# Finding the biaxial strain in its plane at which SnSb2Te4 (single layer) reaches a target electron affinity

The electron affinity of SnSb2Te4 (single layer) is to be brought to 4.205 eV, within 0.020 eV. The required biaxial strain in its plane is found by runs with PBE, done in VASP. Calculations can be carried out at -0.8, 0, +0.8 and +1.6 %, and at no other settings.

The first run is made at 0 %. It gives 4.334 eV. The value is too high. Which way to go cannot be told from one run. A second run at -0.8 % gives 4.216 eV. The result is close enough to 4.205 eV, and the search is complete.